This search covers 13 crystals that contain cadmium. The target is a longitudinal speed of sound of 4.52 km/s, with a tolerance of 0.09 km/s, and I calculate the candidates singly with SevenNet-0 in SevenNet.

The mean atomic mass of each candidate is already known and is listed below.

| candidate | mean atomic mass (u) |
|---|---|
| Cd2SnTe2Se (Imm2) | 112.95 |
| MgZn2CdTe4 (Cm) | 97.23 |
| In2Cd (antifluorite) | 114.02 |
| V2ZnCdO7 (C2) | 35.61 |
| HfCd2SiN4 (Pc) | 60.93 |
| MgCdSi2As4 (I-4) | 61.57 |
| Cd2Pb3Se5 (C2/m) | 124.13 |
| CdCoSn2O6 (R3) | 50.48 |
| ZnCd3Se4 (P-43m) | 89.81 |
| Cd4Te2SeS (Pm) | 101.98 |
| Cd4HgO5 (I4/m) | 73.02 |
| Ba3V2CdO9 (P-3m1) | 51.35 |
| Zn2Cd2SeS3 (P3m1) | 66.34 |

To choose the next candidate, I relied on earlier results for crystals that contain cadmium: in these, a higher mean atomic mass mostly comes with a lower longitudinal speed of sound. Starting with V2ZnCdO7, I get 5.07 km/s for the longitudinal speed of sound. Since the result is too high, I moved to Ba3V2CdO9, whose mean atomic mass is higher at 51.35 u. The result is 5.36 km/s. For Ba3V2CdO9 the value moved the wrong way, contrary to what the rule of thumb suggests. So the mean atomic mass does not decide everything, and I carry on. Since the result is too high, I moved to Cd4HgO5, whose mean atomic mass is higher at 73.02 u. The result is 4.52 km/s. With this result, I have found the crystal I was looking for, after three runs.